A minimum direct gap of 3.73 eV, within 0.03 eV, is the target for a search among 9 crystals that contain tungsten. Each candidate is calculated in turn with GLLB-SC in GPAW. The geometries used here were obtained from an earlier relaxation with rVV10. The table below lists the known mean atomic mass of each candidate.

```
candidate  structure  mean atomic mass (u)
W4Te7Se           Pm                 142.3
WMoO6             Pm                  47.0
WMoTe4         P-6m2                 131.7
WTe2             R3m                 146.3
WMoTe4          Pmma                 131.7
WTeSe          P-3m1                 130.1
WMoSe4         P-6m2                  99.3
WSe2        P6_3/mmc                 113.9
WTe2        P6_3/mmc                 146.3
```

The choice is guided by earlier results for crystals that contain tungsten, in which a higher mean atomic mass mostly came with a smaller minimum direct gap.

For WSe2, the first candidate, a minimum direct gap of 1.79 eV is obtained. With the result too low, WMoO6 is calculated next, as its mean atomic mass of 47.0 u is lower. The value obtained is 3.75 eV. This crystal is therefore the one sought, and the search ends after two runs.